We want the biaxial strain in the (100) plane at which Mg2GeSnO6 (Cc) has a density of 4.13 g/cm³, within 0.01 g/cm³. To find it, runs are made with PBE in VASP. A run may be requested at 0, +0.5, +1 and +1.5 %, but not at any other setting.

At +1 %, the starting point, the result is 4.16 g/cm³. As things stand the result is too high. We know that stretching a crystal usually lowers its density, and this points towards +1.5 %. That setting gives 4.13 g/cm³. Since this is close enough to 4.13 g/cm³, the search ends at this point.